We seek, among 9 crystals that contain selenium, a crystal with a density of 4.716 g/cm³ to within 0.080 g/cm³. Each candidate is calculated in turn with PET-OMat-S+D3(BJ), using UPET 0.3.1. Each candidate's mean atomic mass is known beforehand, as the following table shows.

| candidate | structure | mean atomic mass (u) |
|---|---|---|
| CaSe | CsCl type | 60 |
| Sn3SeS5 | P3m1 | 66 |
| Ga7InSe7S | P3m1 | 74 |
| MgInSe2I | P2/m | 85 |
| TaInSe2S2 | Pm | 86 |
| AlAgTeSe | I2_12_12_1 | 85 |
| NaInSe2 | I-42d | 74 |
| Mo2Se3S | P-3m1 | 77 |
| Zn5Te3Se2 | I-4m2 | 87 |

For crystals that contain selenium, earlier results suggest a simple guide: a higher mean atomic mass usually comes with a higher density. The choice of candidates follows this rule. Taking MgInSe2I as the first candidate, we obtain a density of 5.010 g/cm³. As the last result is too high, we move to Mo2Se3S, whose mean atomic mass is lower at 77 u, and obtain 6.665 g/cm³. That Mo2Se3S moves the result away from the target runs against the rule of thumb and indicates that more than the mean atomic mass is involved. The search continues from here. Being too high, this points towards a lower mean atomic mass. The candidate Sn3SeS5, with a mean atomic mass of 66 u, gives 4.737 g/cm³. This is the crystal that was sought, and the search ends here.